# How to screen crystals of space group Cmmm for a target density

In this example, the question is which of 9 crystals of space group Cmmm has a density of 8.0 g/cm³, within 0.4 g/cm³. We calculate the density for one candidate at a time, using PET-OMat-S in UPET.

As a starting point, the known mean atomic mass of every candidate is listed in the table below.

| candidate | mean atomic mass (u) |
|---|---|
| Al8CoCuPtRh | 53.03 |
| WMoO6 | 46.97 |
| HfVO4 | 48.90 |
| FeNiF4 | 31.75 |
| Ti3CN2 | 30.60 |
| CrPt5 | 171.23 |
| VW3 | 150.62 |
| AlNiCu2 | 53.19 |
| TaBiO4 | 75.65 |

Since earlier results for crystals of space group Cmmm show that a higher mean atomic mass mostly comes with a higher density, the mean atomic mass gives us a hint about where to look. First on the list is VW3, which gives a density of 16.1 g/cm³. The value lies above the target. A crystal with a lower mean atomic mass is therefore next: TaBiO4, whose mean atomic mass is 75.65 u. It gives 8.6 g/cm³. Using a straight line through the two latest results, the estimate is a mean atomic mass of about 69.65 u. Of the candidates left, AlNiCu2 (53.19 u) is closest, and its result is 7.3 g/cm³. So far the search has not found a match. From the results and the rule that guided the search, the crystal we want should have a mean atomic mass between 53.19 u and 75.65 u, yet none of the remaining candidates falls in that range. The closest result came from TaBiO4, with 8.6 g/cm³.